**Screening films that contain zinc for a given surface energy**

Among 11 films that contain zinc, one is sought whose surface energy equals 1.45 J/m² to within 0.06 J/m². Calculations with r2SCAN+rVV10 in the unnamed code are made for a single candidate at a time.

The candidates and their mean nearest-neighbour distance, as obtained in earlier calculations, are tabulated below.

```
candidate,crystal structure,film,mean nearest-neighbour distance (Å)
Zn2AsBr(11-20),R3m,10.1 Å,2.3896
ZnTe(11-20),P6_422,11.4 Å,2.6121
Mg2ZnO3(010),Immm,4.3 Å,2.0976
MgZnO2(010),Pmc2_1,16.8 Å,1.9370
MgZn2CdO4(010),Amm2,12.0 Å,1.9377
MgZn3O4(11-20),P3m1,4.9 Å,1.8952
ZrZnN2(11-20),P3m1,6.5 Å,1.9405
HgZnTe2(11-20),R3m,4.5 Å,2.6197
ZnS(11-20),wurtzite,5.8 Å,2.2673
Mg2ZnHgO4(010),Amm2,15.9 Å,1.9684
InGaZnO4(11-20),R3m,5.0 Å,1.9288
```

In earlier work on films that contain zinc, those with a larger mean nearest-neighbour distance were mostly found to have a lower surface energy. Candidates are picked with this in mind. The first candidate is ZnS(11-20), whose surface energy comes out at 0.67 J/m². This is too low, so a crystal with a smaller mean nearest-neighbour distance comes next: Mg2ZnHgO4(010), whose mean nearest-neighbour distance is 1.9684 Å. It gives 0.90 J/m². Since the result is below the target, MgZn3O4(11-20) is chosen next for its smaller mean nearest-neighbour distance of 1.8952 Å. Its result is 1.45 J/m². This meets the target of 1.45 J/m² to within tolerance, and the search among the crystals ends.